The aim was to find the share of Hf replaced by Zr for which the lattice parameter c of Hf3Te2Se2S2 (C2) equals 6.54 Å within 0.01 Å. All runs used r2SCAN+D3(BJ) in VASP 6.6.1. Calculations are available only at the following settings: 0, 33.3, 66.7 and 100 %.

An initial calculation at 100 % yields 6.48 Å.

A value below the target at the limiting setting restricted the search to the settings on the opposite side. Accordingly, 33.3 % was chosen for the second run, and it gave 6.52 Å.

The value approached the target but did not reach it. A run further along, at 0 %, gives 6.54 Å.

With the target of 6.54 Å reproduced within the tolerance, the search is complete.